The search covers 9 films with (001) faces, looking for an electron affinity of 4.137 eV within 0.090 eV. I calculated the electron affinity for one candidate at a time, with r2SCAN in GPAW 26.7.0.

The table below lists the band gap for each candidate, as known from earlier calculations.

```
candidate	crystal structure	film	band gap (eV)
CsAg2I3(001)	–	12 Å, Ag at the surface	1.28
Pb4TeSe2S(001)	C2/m	14.2 Å	1.37
BaSe(001)	rock salt	10.0 Å	2.35
AgCl(001)	rock salt	16.3 Å	1.52
MgF2(001)	Pa-3	4.9 Å	6.79
ZnS(001)	P4_2/mnm	7.6 Å	3.14
PbF2(001)	Pnma	7.6 Å	4.94
YNbO4(001)	P2/c	10.5 Å	3.94
InI(001)	Cmcm	9.3 Å	2.07
```

Among films with (001) faces, a larger band gap has mostly gone with a smaller electron affinity in earlier results. I used that to guide the choice.

I started with ZnS(001), which gives 3.272 eV.

That is too low, so the next candidate should have a smaller band gap: InI(001), with a band gap of 2.07 eV. It gives 3.372 eV.

This is less than the target, which points toward a smaller band gap. CsAg2I3(001), with 1.28 eV, gives 5.409 eV.

The last two results, joined by a straight line, reach the target at a band gap near 1.77 eV. AgCl(001) is the nearest remaining candidate, at 1.52 eV, and comes out at 4.193 eV.

This is close enough to the target of 4.137 eV, so the search ends here, after four runs.